### Matching a target longitudinal speed of sound within a set of crystals that contain aluminium

The question addressed is which of 10 crystals that contain aluminium reaches a longitudinal speed of sound of 7.584 km/s, within 0.200 km/s. The longitudinal speed of sound is obtained candidate by candidate from MACE-MPA-0+D3(BJ) calculations in MACE. As a basis for the selection, the table lists the previously known mean atomic mass of each candidate.

```
candidate,structure,mean atomic mass (u)
Y2Al3GaN6,Cm,34.4
Al2GaBSb4,Pm,77.7
AlIn3Bi4,P3m1,150.9
LiAlCd2Te4,I-42m,96.1
AlGaCu2O4,C2/m,36.0
GaAlSb2,Cm,85.1
AlSiCN,P3m1,20.3
Sc2AlGa2N5,C2/m,32.6
Y2AlInN4,R3m,47.0
YAlS3,R32,42.4
```

For crystals that contain aluminium, earlier results indicate that the longitudinal speed of sound is mostly lower where the mean atomic mass is higher. This trend is used to choose the next candidate.

The search begins with Y2AlInN4, which gives 6.985 km/s.

This is too low, so a crystal with a lower mean atomic mass is taken next. The choice is Y2Al3GaN6, with a mean atomic mass of 34.4 u, and it gives 7.090 km/s.

Since the result is too low, the search moves to a lower mean atomic mass. The candidate AlSiCN, whose mean atomic mass is 20.3 u, gives 11.007 km/s.

According to a linear estimate based on the last two results, the target corresponds to a mean atomic mass of about 32.6 u. Sc2AlGa2N5, at 32.6 u, is the closest candidate remaining and gives 8.092 km/s.

No untried candidate has a mean atomic mass between 32.6 u and 34.4 u, which is the range indicated by the results so far and by the rule guiding the search. The search is therefore closed after four runs. The closest result was 7.090 km/s, for Y2Al3GaN6.